Using PBE in SIESTA 5.4.2, we determine the biaxial strain in the (001) plane at which NaNbO3 (Pna2_1) attains a minimum direct gap of 2.607 eV, to within 0.006 eV. All crystal structures are relaxed beforehand with LDA. We compute this quantity only at -1.5, 0, +1.5 and +3 %.

Starting at 0 %, we obtain a value of 2.619 eV.

A second run at +1.5 % gives 2.589 eV. It is needed because the first value is too high and one run does not show which way to move. Neither 0 % nor +1.5 % yields a result within the tolerance, although the target of 2.607 eV lies between them. We report 0 % as the closest, with 2.619 eV, and a straight line through both results meets the target at about +0.6 %.